Finding the strain along [010] under uniaxial stress that gives SnSeS (Cc) a target uniaxial stress

For SnSeS (Cc), we search for the strain along [010] under uniaxial stress that gives a uniaxial stress of 0.11 GPa within 0.01 GPa, using r2SCAN in GPAW. A run is possible at -1.6, -0.8, +0.8 and +1.6 %, and at no setting in between or beyond.

We start at +0.8 % and obtain 0.07 GPa.

The current value is too low, and more stretching needs more tensile stress. The search therefore continues with +1.6 %, where it finds 0.13 GPa.

The search ends without a match. The target of 0.11 GPa lies between the results for the neighbouring settings +0.8 % and +1.6 %, yet both miss the tolerance. Of the two, +1.6 % comes closest with 0.13 GPa. Linear interpolation puts the target at roughly +1.33 %.